**Tuning the minimum direct gap of Sn2TeSe (Pmn2_1) by strain along [100] under uniaxial stress**

This section determines the strain along [100] under uniaxial stress at which the minimum direct gap of Sn2TeSe (Pmn2_1) reaches 1.06 eV, within 0.01 eV, using G0W0@HSE06 calculations in VASP. All structures had been relaxed with r2SCAN+rVV10 prior to the calculations reported here. Runs can be carried out at 0, +0.8, +1.6 and +2.4 %, and at no other setting.

The opening run is made at 0 % and gives 1.19 eV. The value from the first run, made at the end of the available range, is too high. The search accordingly moves to the settings that remain on one side, beginning with +1.6 %, which gives 1.10 eV. Following a straight line through the two latest results leads to about +2.31 %. The nearest setting, +2.4 %, produces 1.06 eV. This is within the tolerance, and the search ends after three runs.